**Effect of biaxial strain in the (10-10) plane on the maximum zone-centre phonon frequency without LO shift of AlInO3 (R3m)**

To find the biaxial strain in the (10-10) plane that gives AlInO3 (R3m) a maximum zone-centre phonon frequency without LO shift of 641.73 cm⁻¹ (within 2.00 cm⁻¹), we ran a series of PBE calculations in VASP 6.6.1. For this question, the choice is limited to -2.25, -1.5, -0.75 and 0 %, since those are the only settings at which runs are possible.

Run 1 is at 0 % and yields 630.04 cm⁻¹.
Starting from an extreme setting, the first result was too low. Settings on that side are exhausted by definition, so we move inward to −1.5 %. The result there is 653.24 cm⁻¹.
Fitting a straight line to the last two runs gives about −0.76 %. The nearest available setting, −0.75 %, yields 641.64 cm⁻¹.
That meets the target within the tolerance, which ends the search after three runs.